We look for the share of Cl replaced by I that brings the density of states near the Fermi level of CoCl2 (single layer) to 0.91 states/eV per atom, with a tolerance of 0.01 states/eV per atom. Each run uses optB86b-vdW in VASP. The crystal structures were relaxed with PBE before these calculations. You can run the calculation only at 25, 50, 75 and 100 %.

Run one uses 25 % and returns 0.88 states/eV per atom. Since the first run sits at an end of the available range and falls short of the target, the search continues on the one side that is left. The next run uses 75 % and gives 1.08 states/eV per atom. With the target bracketed by 25 % and 75 %, you choose 50 % between them and obtain 0.91 states/eV per atom. With this result the search is complete.